Which of 12 crystals that contain tantalum has a formation energy of −2.045 eV/atom, within 0.100 eV/atom? The formation energy is calculated for one candidate at a time with PBE in VASP. The table below gives the known mean atomic mass of every candidate.

| candidate | mean atomic mass (u) |
|---|---|
| NaTa3Zn2O10 (P4/mmm) | 53.54 |
| Ba2TaMnO6 (P4/mmm) | 60.65 |
| TaCoPtAs3 (Pmc2_1) | 109.95 |
| TaNb2C3 (P-6m2) | 67.13 |
| TaMo5N6 (P-6m2) | 62.06 |
| HfTaC2 (C2/m) | 95.87 |
| TaAs2 (P6_222) | 110.26 |
| TiTaCo (P3m1) | 95.92 |
| LuTaO4 (Pc) | 69.99 |
| Ta2NbSiC2 (I4mm) | 84.49 |
| HfTaSiGe (Pmn2_1) | 115.04 |
| Ta3Nb2VN6 (P-6) | 71.97 |

The choice of candidate follows a pattern seen earlier for crystals that contain tantalum. Where the mean atomic mass is higher, the formation energy is mostly higher as well.

1. First comes TaNb2C3, whose formation energy is −0.213 eV/atom.
2. The last value is too high. A lower mean atomic mass points to NaTa3Zn2O10, at 53.54 u, which gives −2.100 eV/atom.

That settles the search: this crystal is the one wanted.